## Screening crystals of space group I4/mmm that contain oxygen for a target band gap

The search covers 10 crystals of space group I4/mmm that contain oxygen, with the goal of a band gap of 3.792 eV within 0.100 eV. One candidate at a time is calculated with r2SCAN+rVV10, run in the unnamed code.

The formation energy of each candidate is already known from earlier calculations and is listed in the table below.

```json
[
  {"candidate": "Sr2Ti2Bi2OF2", "formation energy (eV/atom)": -2.388},
  {"candidate": "Sr3Zr2O7", "formation energy (eV/atom)": -3.516},
  {"candidate": "Ba3Lu2O6", "formation energy (eV/atom)": -3.341},
  {"candidate": "Zr2Pb3O7", "formation energy (eV/atom)": -2.426},
  {"candidate": "Sr2Ti2Sb2OF2", "formation energy (eV/atom)": -2.504},
  {"candidate": "Ba3Zr2O7", "formation energy (eV/atom)": -3.545},
  {"candidate": "Sr2Ti2P2OF2", "formation energy (eV/atom)": -2.685},
  {"candidate": "Sr2CaZn2Sb2O8", "formation energy (eV/atom)": -1.957},
  {"candidate": "Li2MgNb2O7", "formation energy (eV/atom)": -2.650},
  {"candidate": "Sr2Ti2As2OF2", "formation energy (eV/atom)": -2.668}
]
```

Earlier results for crystals of space group I4/mmm that contain oxygen show that those with a higher formation energy mostly have a smaller band gap. This trend guides the choice of the next candidate. Starting with Sr2Ti2As2OF2, we obtain 0.000 eV. The result lies below the target, so the next choice is Ba3Zr2O7, with a lower formation energy of -3.545 eV/atom. This gives 3.730 eV. That value is close enough to the target of 3.792 eV, so this crystal is the one sought.